# Crystals of space group P4/mmm screened for a target Fermi velocity

Out of 12 crystals of space group P4/mmm, one with a Fermi velocity of 8.251 ×10⁵ m/s is wanted, within 0.200 ×10⁵ m/s. The Fermi velocity of each candidate is calculated separately, with PBEsol in VASP.

Earlier calculations give the volume per atom of each candidate, as listed below.

| candidate | volume per atom (Å³) |
|---|---|
| Ta2CoRu | 14.696 |
| Zn3Ni | 12.764 |
| LiInPt2 | 15.251 |
| VCrCN | 8.408 |
| MgRu | 15.080 |
| MnAl2Ni | 11.863 |
| RhW | 14.470 |
| NbRhIr2 | 14.484 |
| MnGa2Fe | 12.503 |
| NaCdO2 | 12.112 |
| MgCoO2 | 9.539 |
| AgInTe2 | 26.177 |

The selection is guided by a trend seen in earlier results for crystals of space group P4/mmm: a larger volume per atom mostly comes with a higher Fermi velocity.

A first calculation for MnGa2Fe gives a Fermi velocity of 2.747 ×10⁵ m/s. Since the value is too low, the next choice is AgInTe2, with a larger volume per atom of 26.177 Å³. The result is 8.175 ×10⁵ m/s. With this result, the search for a crystal near 8.251 ×10⁵ m/s is complete.